# Target volume per atom for Si3Ge4Sn (P-43m) through adjustment of the biaxial strain in the (111) plane

For Si3Ge4Sn (P-43m), we search for the biaxial strain in the (111) plane that brings the volume per atom to 22.44 Å³ within 0.04 Å³. Each run is a PBEsol calculation in GPAW. The choice is limited to -2.25, -1.5, -0.75 and 0 %. Runs at other settings are not possible.

The search begins at 0 %, with a result of 23.00 Å³. The result so far is too high, and stretching a crystal usually gives it more volume. On that basis the search continues with -1.5 %, which returns 22.46 Å³. Since this is within the tolerance, we stop here.